A target volume per atom among crystals of space group Fd-3m

Here's a search through 13 crystals of space group Fd-3m for a volume per atom of 22.0 Å³ (tolerance 0.5 Å³). Each volume per atom is a PET-OMAD-S calculation in UPET, done one candidate at a time. The table lists the mean atomic mass of each candidate, which was known beforehand:

```
candidate  mean atomic mass (u)
Ti2Ge                     56.12
Ti2Si                     41.27
CsW2O6                    66.29
CO2                       14.67
La2Zr2O7                  52.02
Ge3As4                    73.94
Si3N4                     20.04
HfS2                      80.87
Ni3S4                     43.47
LiIn                      60.88
KSbO3                     41.77
CsW2S6                    76.99
Nb2Pb2O7                  64.75
```

Earlier results for crystals of space group Fd-3m show that a higher mean atomic mass mostly goes with a larger volume per atom, so that's a useful guide for picking the next candidate. The first candidate is CsW2S6, and its volume per atom comes out at 26.7 Å³. That's too high, so next is a crystal with a lower mean atomic mass: Ti2Ge, at 56.12 u. It gives 17.5 Å³. The linear estimate from the last two results is a mean atomic mass of about 66.33 u. CsW2O6 comes closest among those left, with 66.29 u, and gives 15.4 Å³. CsW2O6 went in the opposite direction to what the mean atomic mass suggested, so the mean atomic mass is only a rough guide. Since the result is below the target, I picked a crystal with a higher mean atomic mass, Ge3As4 with 73.94 u, and got 22.1 Å³. It's within the tolerance, so this is the one. Total: four runs.